### Selecting from crystals that contain manganese by Fermi velocity

Among 9 crystals that contain manganese, which one has a Fermi velocity of 4.733 ×10⁵ m/s (within 0.100 ×10⁵ m/s)? We compute candidates singly with RPBE in SIESTA. The structures come from a prior relaxation with PBEsol. The candidates and their known mean atomic masses:

| candidate | structure | mean atomic mass (u) |
|---|---|---|
| MnSnAsN | P3m1 | 65.64 |
| MnTe | NiAs type | 91.27 |
| MnNi2Sn | Heusler | 72.76 |
| MnAlFeCo | F-43m | 49.17 |
| MnFe2Si | Heusler | 48.68 |
| Mn2CdSi | P4/mmm | 62.59 |
| MnNi | CsCl type | 56.82 |
| Mn2CoNi | P2/m | 56.88 |
| MnS | NiAs type | 43.50 |

Earlier results for crystals that contain manganese show that those with a higher mean atomic mass mostly have a higher Fermi velocity. We use this to guide the choice.

Mn2CoNi comes first. Its Fermi velocity is 2.545 ×10⁵ m/s. We need a higher mean atomic mass and take MnNi2Sn, with 72.76 u. It returns 4.723 ×10⁵ m/s. With 4.723 ×10⁵ m/s, MnNi2Sn answers the question after two runs.